Here, 12 single layers are candidates. One of them should have a minimum direct gap of 2.1 eV, within 0.1 eV. The candidates are calculated one by one with optB88-vdW, using CP2K.

For each candidate, mean nearest-neighbour distance has already been calculated. The results are given in the table.

```
candidate  mean nearest-neighbour distance (Å)
WMoS4                                     2.42
InSe                                      2.69
BN                                        1.45
W2SeS3                                    2.44
HfSe2                                     2.68
ZrHfSe2S2                                 2.60
PtO2                                      2.06
Al2SeS                                    2.40
GaSe                                      2.50
MoSeS                                     2.48
SrBiS2F                                   2.58
Bi5SbTe9                                  3.12
```

The choice is guided by earlier results for single layers. In these, a larger mean nearest-neighbour distance mostly went with a smaller minimum direct gap.

A first calculation is made for ZrHfSe2S2. It gives 0.8 eV.

Too low a value is found. Next comes PtO2, whose mean nearest-neighbour distance is smaller, at 2.06 Å. The result is 2.1 eV.

With this crystal, the search is complete after two runs.